Setting the pressure of MgB2 (P6/mmm) by uniaxial strain along x

This memo tracks a search on MgB2 (P6/mmm). The uniaxial strain along x is varied until the pressure is -0.7 GPa within 0.3 GPa. All runs use PBEsol in the unnamed plane-wave code. The calculations cover -3, -2.5, -2, -1.5, -1, -0.5, +0.5, +1, +1.5, +2, +2.5 and +3 %. No other settings are available.

First run, at +1.5 %: -2.5 GPa.

Current result: too low. From physics, stretching a crystal lowers the pressure in it. So the search moves to +0.5 %. Result: -0.9 GPa. The target was -0.7 GPa. This result is within the tolerance, so the search stops.